The task is to find the biaxial strain in the (001) plane giving MoSi2 (I4/mmm) an in-plane stress of -4.7 GPa, to within 0.9 GPa. Runs are done with PET-OMat-S in UPET. At present, runs can be done only at -2, -1, +1 and +2 %.

Starting at +2 % gives 8.3 GPa. It is known that more stretching needs more tensile stress. With the value too high, the next setting is +1 %, and it gives 4.3 GPa.

A straight line through the last two runs reaches the target at about -1.2 %. The nearest available setting, -1 %, gives -4.7 GPa. The target, -4.7 GPa, is met within tolerance. Search complete.

The table lists every run above in the order it was made.

```
strain (%)	in-plane stress (GPa)
2	8.3
1	4.3
-1	-4.7
```